Finding the uniaxial strain along z at which ZnSiP2 (chalcopyrite) attains a chosen volume per atom

At what uniaxial strain along z does ZnSiP2 (chalcopyrite) reach a volume per atom of 19.84 Å³, within 0.03 Å³? I addressed this with a series of PBE calculations in the unnamed plane-wave code. Calculations can be carried out only at the following settings: 0, +0.75, +1.5, +2.25 and +3 %.

The initial calculation at 0 % resulted in 19.34 Å³.

It is known that stretching a crystal usually gives it more volume. As my value so far was too low, I moved to +1.5 %, where the calculation gave 19.63 Å³.

A linear estimate from the last two runs places the target near +2.59 %. I therefore ran at +2.25 %, the closest setting available, and obtained 19.78 Å³.

The result approached the target but did not reach it. Going on to +3 % gave 19.92 Å³.

Neither +2.25 % nor +3 % brought the result within the tolerance, although these adjacent settings bracket the target of 19.84 Å³. The best of the two is +2.25 %, at 19.78 Å³. By linear interpolation, the target would be met at approximately +2.57 %.